The density of states near the Fermi level of crystals that contain zirconium: a screening

This search goes through 11 crystals that contain zirconium to find a density of states near the Fermi level of 0.55 states/eV per atom, within 0.03 states/eV per atom. We calculate the density of states near the Fermi level with PBEsol in VASP for one crystal at a time. The following table collects the mean nearest-neighbour distance of the candidates, as earlier calculations give it.

| candidate | structure | mean nearest-neighbour distance (Å) |
|---|---|---|
| Zr2TiC3 | P-3m1 | 2.263 |
| ZrRuBi | P-62m | 2.782 |
| ZrIrP2 | P4/nmm | 2.551 |
| La3Zr3In2C2 | P-4m2 | 2.555 |
| ZrHfTaSi | Pm | 2.670 |
| ZrAu2 | I4/mmm | 2.883 |
| Zr3Cu4Si2 | P-62m | 2.489 |
| Zr2Hf2AsC3 | R-3m | 2.337 |
| ZrTiWSi6 | P2 | 2.551 |
| ZrMn2 | cubic Laves | 2.589 |
| ZrTi3N4 | R-3m | 2.133 |

The choice follows a trend from earlier results for crystals that contain zirconium: those with a larger mean nearest-neighbour distance mostly have a higher density of states near the Fermi level.

1. The search starts with ZrIrP2, whose density of states near the Fermi level comes out as 0.42 states/eV per atom.
2. A larger mean nearest-neighbour distance should raise the value, so we try ZrHfTaSi (2.670 Å) and find 0.90 states/eV per atom.
3. The last two points, on a straight line, place the target near a mean nearest-neighbour distance of 2.583 Å. We choose ZrMn2, whose mean nearest-neighbour distance of 2.589 Å comes closest, and obtain 1.10 states/eV per atom.
4. The value for ZrMn2 moves the wrong way. Clearly the mean nearest-neighbour distance is not all that counts. Since the value is too high, we choose La3Zr3In2C2, with a smaller mean nearest-neighbour distance of 2.555 Å. The calculation gives 0.53 states/eV per atom.

The crystal thus fulfils the condition, and the search ends after four runs.